## Matching a set mean nearest-neighbour distance within crystals of space group R-3m

Question: which of 10 crystals of space group R-3m has a mean nearest-neighbour distance of 2.87 Å, within 0.01 Å? We calculate the mean nearest-neighbour distance with EAM in LAMMPS 22 Jul 2025, one candidate at a time. Each candidate with its mean atomic mass, which we already have:

```
candidate  mean atomic mass (u)
Ti3W                       81.9
Ti3Mo2                     67.1
Al3Ni2                     39.7
Zr2FeCo3                   69.2
Pd5Pt3                    139.7
Co3Ni3Cu2                  60.0
Ag2Au5                    171.5
Ni3Cu                      59.9
TiW3                      149.8
Cu6Au                      82.6
```

In earlier results for crystals of space group R-3m, mean atomic mass and mean nearest-neighbour distance mostly rise together: a higher mean atomic mass, a larger mean nearest-neighbour distance. That tells us where to look. Starting with Zr2FeCo3, we get a mean nearest-neighbour distance of 2.58 Å. The result is below the target, so we move to a higher mean atomic mass. TiW3 has 149.8 u and gives 2.75 Å. Too low, so we go to a higher mean atomic mass: Ag2Au5 (171.5 u), which gives 2.87 Å. That settles it. This crystal is the one looked for.